Finding the pressure that gives Nb2MoO8 (Cmm2) a chosen density

At which pressure does the density of Nb2MoO8 (Cmm2) reach 4.650 g/cm³, within 0.009 g/cm³? Calculations with PBEsol in VASP answer this. The choice is limited to 0, 2.5, 5 and 7.5 GPa, since these are the only settings at which runs can be made.

A first run is made at 0 GPa. It gives 4.463 g/cm³. It is known that pressure raises the density. As the value obtained so far is too low, the search moves to 5 GPa, and the result there is 4.592 g/cm³. Drawing a straight line through the two latest points puts the target at roughly 7.2 GPa. At 7.5 GPa, the nearest available setting, the result is 4.650 g/cm³. This is close enough to the target to fall within the tolerance, and the search finishes with three runs.